### Searching over the biaxial strain in the (100) plane for a wanted mean nearest-neighbour distance of Al4Ga2Sb3As3 (Cm)

The mean nearest-neighbour distance of Al4Ga2Sb3As3 (Cm) depends on the biaxial strain in the (100) plane. We look for the biaxial strain in the (100) plane that gives 2.5188 Å, within 0.0010 Å. For this we run PBEsol calculations in VASP 6.6.1. Only a fixed set of settings is available. These are -1.5, -0.75, 0, +0.75 and +1.5 %.

The first setting tried is 0 %. It yields 2.5068 Å. The result so far is too low. We know that stretching a crystal usually moves its atoms apart. So the next run uses +0.75 %. It gives 2.5126 Å. A straight line through the last two runs reaches the target at about +1.55 %. The nearest available setting is +1.5 %. It gives 2.5181 Å. The value lies within the tolerance. We stop after three runs.